The target is a density of 4.867 g/cm³ for VO2 (P4_2/mnm), within 0.009 g/cm³. The setting to vary is pressure. Each run uses PBEsol in the unnamed plane-wave code. The settings at which a calculation may be performed are restricted to 0, 2.5, 5 and 10 GPa.

A first calculation at 0 GPa gives 4.777 g/cm³.

So far the result was too low. It is known that pressure raises the density. That pointed to 5 GPa as the next setting. The run gave 4.870 g/cm³. The search ends at 5 GPa. The value there is 4.870 g/cm³, which meets the target.